### The maximum zone-centre phonon frequency without LO shift of crystals of the CdI2 type: a search for a given value

This search aimed to find, among 8 crystals of the CdI2 type, one whose maximum zone-centre phonon frequency without LO shift came within 6.00 cm⁻¹ of 163.88 cm⁻¹. Each candidate was calculated in turn with rev-vdW-DF2 using CP2K.

The table below lists the mean nearest-neighbour distance of the candidates, as obtained in earlier calculations.

```
candidate  mean nearest-neighbour distance (Å)
HfS2                                    2.5430
NiTe2                                   2.6201
PdTe2                                   2.7545
Ta2C                                    2.1850
CoTe2                                   2.5814
NbSe2                                   2.6212
PtTe2                                   2.7447
IrSe2                                   2.5070
```

Earlier results for crystals of the CdI2 type showed that those with a larger mean nearest-neighbour distance mostly had a lower maximum zone-centre phonon frequency without LO shift, and this guided the choice of candidates. First, Ta2C was calculated, with a result of 651.99 cm⁻¹. To bring the value down, the search moved to a larger mean nearest-neighbour distance: PtTe2, with 2.7447 Å, gave 164.47 cm⁻¹. With this result the crystal being looked for had been found, after two runs.